Using VASP with r2SCAN, we searched for the biaxial strain in the (001) plane that brought the minimum direct gap of BaSrZrSnO6 (F-43m) to 5.22 eV, within a tolerance of 0.03 eV. All calculations used structures previously relaxed with PBEsol. Only the settings -1.2, 0, +1.2 and +2.4 % were available for the calculations.

We started at 0 % and obtained 5.13 eV. With the value below the target and only one run available, the direction was unknown. A second run at +2.4 % gave 4.70 eV. The last step went in the wrong direction, so the next run was made on the other side, at −1.2 %. It gave 5.27 eV. The search ended without a match. The neighbouring settings −1.2 % and 0 % bracketed the target of 5.22 eV, yet both results were outside the tolerance. −1.2 % came closest, at 5.27 eV, and a straight line between the two results reached the target at roughly −0.8 %.